Which biaxial strain in the (001) plane gives CaLiN (Pnma) a strain normal to the plane of -0.69 %, to a tolerance of 0.10 %? Runs with PET-OMat-S in UPET settle the question. The available runs are limited to the settings -2, -1, +1 and +2 %.

The initial run is made at -2 % and gives 1.49 %. It is known that a crystal that is stretched in a plane usually gets thinner across it. With the current value too high, the appropriate next setting is therefore -1 %, giving 0.72 %.

From the last two runs, a linear estimate puts the target at about +0.8 %. At +1 %, the nearest setting to this, the result is -0.68 %. The result meets the target within the tolerance, and the search stops here, after three runs.